### Matching a target ionisation energy within films that contain aluminium

This entry records a search among 12 films that contain aluminium for an ionisation energy of 5.592 eV, within 0.040 eV. I run HSE06@PBE in GPAW 26.7.0 for one candidate at a time. The crystal structures were relaxed beforehand with PBE, not with the method used here. For reference, here is the band gap of every candidate from earlier calculations.

```json
[
  {"candidate": "Al2Ga2InAs5(010)", "crystal structure": "Cm", "film": "6.2 Å", "band gap (eV)": 1.01},
  {"candidate": "Al2GaAs3(100)", "crystal structure": "Imm2", "film": "6.1 Å", "band gap (eV)": 0.96},
  {"candidate": "AlGa2SbAs2(010)", "crystal structure": "Cm", "film": "4.2 Å", "band gap (eV)": 2.16},
  {"candidate": "Al2GaP3(100)", "crystal structure": "I-4m2", "film": "5.8 Å", "band gap (eV)": 1.15},
  {"candidate": "Al2AsP(11-20)", "crystal structure": "P3m1", "film": "7.9 Å", "band gap (eV)": 2.52},
  {"candidate": "AlGaO3(0001)", "crystal structure": "R-3", "film": "4.5 Å", "band gap (eV)": 4.39},
  {"candidate": "AlB2SbP2(11-20)", "crystal structure": "P3m1", "film": "7.2 Å", "band gap (eV)": 0.97},
  {"candidate": "AlGa2Sb3(100)", "crystal structure": "Imm2", "film": "4.4 Å", "band gap (eV)": 1.68},
  {"candidate": "AlGaInP3(11-20)", "crystal structure": "P3m1", "film": "4.0 Å", "band gap (eV)": 2.75},
  {"candidate": "GaAlAs2(11-20)", "crystal structure": "R3m", "film": "6.1 Å", "band gap (eV)": 0.93},
  {"candidate": "AlB2N3(010)", "crystal structure": "Cm", "film": "5.3 Å", "band gap (eV)": 3.74},
  {"candidate": "AlInAs2(11-20)", "crystal structure": "R3m", "film": "4.2 Å", "band gap (eV)": 2.41}
]
```

The choice is guided by earlier results for films that contain aluminium, where a larger band gap has mostly come with a higher ionisation energy.

1. The first run, on Al2AsP(11-20), gives 6.075 eV.
2. To bring the value down I go to a smaller band gap: AlGa2Sb3(100) at 1.68 eV gives 5.252 eV.
3. Drawing a straight line through the two most recent results, the target corresponds to a band gap of roughly 2.03 eV. Of the candidates left, AlGa2SbAs2(010) (2.16 eV) is nearest, and its result is 5.577 eV.

This is the crystal I was looking for.